Goal of this search: a band gap of 2.038 eV for Ta2O5 (Pmm2), with a tolerance of 0.006 eV. The setting varied is strain along [010] under uniaxial stress. Calculations use PBE in GPAW. Each run must use one of the listed settings. These are -1.6, -0.8, 0, +0.8 and +1.6 %.

At -0.8 %, the first run gives 2.026 eV. That is too low. One run does not show which way to go. So a second run follows at +0.8 %. It gives 1.970 eV. The change went the wrong way. So the next run is at -1.6 %. The result is 2.058 eV. The search ends without a match. Settings -1.6 % and -0.8 % are neighbours, and 2.038 eV falls between their results. Both miss the tolerance. Of the two, -0.8 % comes closest at 2.026 eV. Linear interpolation puts the target near -1.10 %.